At which pressure does TaSbCl8 (Cmmm) have a lattice parameter a of 7.24 Å, within 0.01 Å? To be answered by optB88-vdW calculations in CP2K. Runs are available only at 0, 0.5, 1, 1.5 and 2 GPa.

The first calculation, at 0 GPa, gives 7.36 Å.

0.5 GPa was chosen next because pressure usually shortens the lattice parameters and the value so far is too high. It gives 7.31 Å.

A line through the last two results gives about 1.20 GPa. Nearest setting is 1 GPa, result 7.27 Å.

From a linear fit to the last two runs, target near 1.37 GPa. Closest setting 1.5 GPa gives 7.23 Å.

The result is close enough to 7.24 Å. Search ends.